Of 13 crystals of space group P1 that contain oxygen, one with a band gap of 2.12 eV, within 0.20 eV, is sought. Each candidate is calculated in turn with HSE06@PBE in GPAW. The crystal structures were relaxed beforehand with r2SCAN.

The mean atomic mass of each candidate is already known:

<table>
<tr><th>candidate</th><th>mean atomic mass (u)</th></tr>
<tr><td>Ge2SnS5O</td><td>48.9</td></tr>
<tr><td>Li4Al3GaO8</td><td>19.2</td></tr>
<tr><td>CdSiGeSnO7</td><td>40.3</td></tr>
<tr><td>Na4MgZnSi2O8</td><td>22.9</td></tr>
<tr><td>Ge2SnS4O2</td><td>47.1</td></tr>
<tr><td>MgZn3Cd2O6</td><td>45.1</td></tr>
<tr><td>KNaLi6Pb2O8</td><td>35.9</td></tr>
<tr><td>Zn2Ag4Si2S5O3</td><td>51.7</td></tr>
<tr><td>AlInPO5</td><td>31.6</td></tr>
<tr><td>AlIn3P2O10</td><td>37.1</td></tr>
<tr><td>TaNb5O15</td><td>42.2</td></tr>
<tr><td>PbBiSbS3O3</td><td>75.8</td></tr>
<tr><td>La2B4BrClO8</td><td>35.3</td></tr>
</table>

The choice is guided by earlier results for crystals of space group P1 that contain oxygen, in which those with a higher mean atomic mass mostly have a smaller band gap.

Run 1, TaNb5O15: 4.61 eV.

Too high. Next candidate, higher in mean atomic mass: PbBiSbS3O3 (75.8 u), with 1.27 eV.

The result falls short of the target. Next: Zn2Ag4Si2S5O3, whose mean atomic mass is lower (51.7 u). Result: 2.00 eV.

The target is 2.12 eV, and this crystal meets it. Total: three runs.